We searched 8 crystals that contain magnesium for a crystal whose formation energy equals -1.48 eV/atom to within 0.06 eV/atom, calculating one candidate at a time with PET-MAD-S 1.6 in UPET 0.3.1. Values of the mean nearest-neighbour distance from earlier calculations are given for all candidates in the table that follows.

| candidate | structure | mean nearest-neighbour distance (Å) |
|---|---|---|
| La4MgIn3Ag8 | Pm-3m | 3.11 |
| Mg2SbN3 | Cmc2_1 | 2.01 |
| MgPb3Te2Se2 | R3m | 3.04 |
| MgAg2 | cubic Laves | 2.90 |
| MgSc2Se4 | spinel | 2.61 |
| MgZn5Pb2Te8 | P3m1 | 2.72 |
| Mg7Te5SeS | Cm | 2.66 |
| K2MgCl4 | I4/mmm | 2.65 |

The choice was guided by earlier results for crystals that contain magnesium, in which a larger mean nearest-neighbour distance mostly went with a higher formation energy. The initial candidate, K2MgCl4, gave a formation energy of -2.24 eV/atom. The value was below the target. A crystal with a larger mean nearest-neighbour distance, MgAg2 at 2.90 Å, was calculated next and yielded -0.06 eV/atom. From the last two results, a straight line indicated a mean nearest-neighbour distance of about 2.74 Å. Of the crystals not yet calculated, MgZn5Pb2Te8 (2.72 Å) was closest and gave -0.54 eV/atom. The result was too high, so a crystal with a smaller mean nearest-neighbour distance was chosen next: Mg7Te5SeS, with a mean nearest-neighbour distance of 2.66 Å. It gave -1.20 eV/atom. The search ended without a match. From the results obtained and the rule that guided the search, the mean nearest-neighbour distance of the wanted crystal was expected to lie between 2.65 Å and 2.66 Å, but none of the untried candidates fell in that range. The closest result was that of Mg7Te5SeS, at -1.20 eV/atom.